Target: density of states near the Fermi level of Li3Cd (Fm-3m) equal to 0.493 states/eV per atom (tolerance 0.002 states/eV per atom). Varied: thickness of a film with (110) faces. Method: PBEsol, VASP. Calculations are available only at 7, 9.3, 11.6 and 13.9 Å.

Starting value: 0.562 states/eV per atom at 9.3 Å.
The value is above the target, and the direction of change is not yet known. A second run at 7 Å gives 0.585 states/eV per atom.
The last step moved away from the target. The next run is on the other side, at 11.6 Å, and gives 0.493 states/eV per atom.
This is within the tolerance, and the search ends.